The goal is a band gap of 0.362 eV, within 0.010 eV, for Mo4Te3Se2S3 (Pm), and the setting we vary is the biaxial strain in the (001) plane. All runs use PBE+D3(BJ) in VASP. Because runs can only be done at 0, +1, +2 and +3 %, the question has to be settled at one of these settings.

At 0 %, the first calculation yields 0.601 eV. The first run used the setting at the very end of the range, and its result came out too high. That leaves only the settings on one side of it, so the next run used +2 %, which gave 0.451 eV. A straight line through the last two runs reaches the target at about +3.2 %. The nearest available setting is +3 %, and it gives 0.367 eV. That is close enough to the target of 0.362 eV, and no further runs are needed.